Searching among crystals of four elements for a wanted effective hole mass

The goal is to find which of 14 crystals of four elements has an effective hole mass of 2.630 mₑ, within 0.090 mₑ. The effective hole mass is calculated with r2SCAN in VASP 6.6.1, one candidate at a time. These calculations start from structures that had already been relaxed with PBE.

The table below lists the band gap of each candidate. These values come from earlier calculations.

| candidate | structure | band gap (eV) |
|---|---|---|
| GePb4Te2Se3 | Cm | 0.7 |
| ScSnSe2I | I-4m2 | 0.9 |
| Al3Ga3AsP5 | Pmm2 | 1.7 |
| HfTiPb2O6 | R3m | 3.0 |
| LaLuTl2S4 | C2/m | 2.0 |
| KScSn2O6 | Amm2 | 1.5 |
| MgSc6HfO12 | C2 | 4.4 |
| Lu2AlGaO6 | C2/m | 4.0 |
| Al2Ga2Sb3As | Pm | 0.4 |
| Si3GePb4C8 | I-4m2 | 1.0 |
| LaTa2AlSe8 | C2 | 0.5 |
| MgCdPb2O6 | R3 | 0.7 |
| TaNb2VO10 | Pm | 1.8 |
| Si2GeSnO8 | Pmmm | 2.5 |

We use a trend to guide the search. For crystals of four elements, earlier results link a larger band gap to a larger effective hole mass in most cases. The first candidate is Si3GePb4C8. Its effective hole mass comes out as 0.232 mₑ. This result is too low. So the next candidate should have a larger band gap. I chose Lu2AlGaO6, with a band gap of 4.0 eV. It gives 2.586 mₑ. The result lies within the tolerance. This crystal is the answer, found after two runs.